## Finding the right minimum direct gap among crystals with the zinc-blende structure

Which of these 13 crystals with the zinc-blende structure has a minimum direct gap of 4.47 eV, give or take 0.20 eV? We work through them one by one with LDA runs in Quantum ESPRESSO. Structures come from an earlier relaxation with PBEsol. We already have the mean atomic mass for all candidates, listed here:

```
candidate  mean atomic mass (u)
BeO                       12.51
GaP                       50.35
AlN                       20.49
GeC                       42.32
CuBr                      71.72
ZnSe                      72.18
CdS                       72.23
BP                        20.89
SiSn                      73.40
SiC                       20.05
CuI                       95.22
GaN                       41.87
CuCl                      49.50
```

For crystals with the zinc-blende structure, past results show mean atomic mass and minimum direct gap mostly moving in opposite directions: a higher mean atomic mass, a smaller minimum direct gap. That steers the search. We started with GaP. Its minimum direct gap comes out at 1.66 eV. That falls short. Trying a lower mean atomic mass with SiC (20.05 u) gives 4.51 eV. So this crystal is the one the search was after. Done after two runs.